### Finding the right pressure for a chosen mean nearest-neighbour distance in AuSb2 (Pa-3)

At which pressure does the mean nearest-neighbour distance of AuSb2 (Pa-3) reach 2.726 Å, within 0.004 Å? Calculations with PBEsol in VASP can answer this. Runs were possible at a fixed set of settings only. These were 0, 2, 4 and 8 GPa.

The first run is at 0 GPa. It gives 2.765 Å.
The search tries 2 GPa next and gets 2.745 Å. The reason for this choice is simple. The value was too high, and pressure usually brings the atoms closer together.
Draw a straight line through the last two points. It reaches the target near 3.9 GPa. At 4 GPa, the nearest option, the result is 2.726 Å.
The target is reached, and the search ends after three runs.